## Which of the crystals that contain tin has the wanted transverse speed of sound

Which of 9 crystals that contain tin comes to a transverse speed of sound of 2.8 km/s, give or take 0.1 km/s? To find out, PBEsol calculations in the unnamed code are run for one candidate at a time. Earlier calculations give the mean nearest-neighbour distance of each candidate, as listed in the table below.

```
candidate,mean nearest-neighbour distance (Å)
SiSn (rock salt),2.7888
SiGeSnN4 (Pm),1.8195
PtSnSb (Pmn2_1),2.6539
CsSnCl3 (Pnma),2.8251
AgAuPd2Sn2 (P-3m1),2.7308
SiGeSn2O8 (I-4m2),1.7607
Sc2FeGe2Sn4 (I4/mmm),2.6404
Th2Sn (I4/mcm),3.2101
Ba2ZrSnO6 (P4/mmm),2.2368
```

Within crystals that contain tin, previous results suggest that a larger mean nearest-neighbour distance usually comes with a lower transverse speed of sound, so the mean nearest-neighbour distance serves as a guide. First to be calculated is CsSnCl3, which comes out at 1.4 km/s. That is too low, so a crystal with a smaller mean nearest-neighbour distance is chosen next: Ba2ZrSnO6, whose mean nearest-neighbour distance is 2.2368 Å. It gives 3.8 km/s. Following a straight line through the last two results, the target should lie at a mean nearest-neighbour distance of about 2.4819 Å. The nearest candidate still available is Sc2FeGe2Sn4, with 2.6404 Å, and it gives 2.1 km/s. After three runs, the closest result remains that of Sc2FeGe2Sn4, at 2.1 km/s. The search rule and the values obtained so far indicate that the wanted crystal has a mean nearest-neighbour distance between 2.2368 Å and 2.6404 Å, and as no untried candidate lies in that range, the search ends without a match.